## A computational search of crystals that contain carbon for a specified minimum direct gap

We search 12 crystals that contain carbon for one with a minimum direct gap of 1.52 eV to within 0.20 eV, computing each candidate in turn with r2SCAN in VASP 6.6.1.

The candidates and their mean nearest-neighbour distance, as obtained in earlier calculations, are:

```
candidate     structure  mean nearest-neighbour distance (Å)
TiSi7C8            P3m1                                 1.89
MgB2C2             Pnnm                                 1.72
CdSe3C             R-3c                                 2.05
Si2GeC5              Cm                                 1.74
Ba2Na2CS          P-6m2                                 2.81
CaCO3              R-3c                                 1.50
Ca2Sc2As2C        P-6m2                                 2.60
CsCN               Amm2                                 1.87
BaCN2              R-3m                                 1.63
SiC         zinc blende                                 1.89
SnCN2              R-3m                                 1.57
HfSi2C3           I-4m2                                 1.95
```

For crystals that contain carbon, a smaller minimum direct gap has mostly been found together with a larger mean nearest-neighbour distance, and the selection relies on this. First, Ca2Sc2As2C is calculated, yielding 0.20 eV. The value is too low. Next comes CdSe3C, with a smaller mean nearest-neighbour distance of 2.05 Å, giving 0.97 eV. The last two results, joined by a straight line, point to a mean nearest-neighbour distance of roughly 1.66 Å. BaCN2, with 1.63 Å, is nearest among those left and returns 4.21 eV. A linear estimate from the last two results places the target near a mean nearest-neighbour distance of 1.98 Å. The closest remaining candidate, HfSi2C3 at 1.95 Å, yields 0.62 eV. Drawing a straight line through the last two results suggests a mean nearest-neighbour distance near 1.87 Å. The nearest remaining candidate is CsCN (1.87 Å), giving 5.68 eV. To lower the result, the search moves to a larger mean nearest-neighbour distance with TiSi7C8 (1.89 Å), which gives 1.40 eV. The search concludes with this crystal, which matches the target.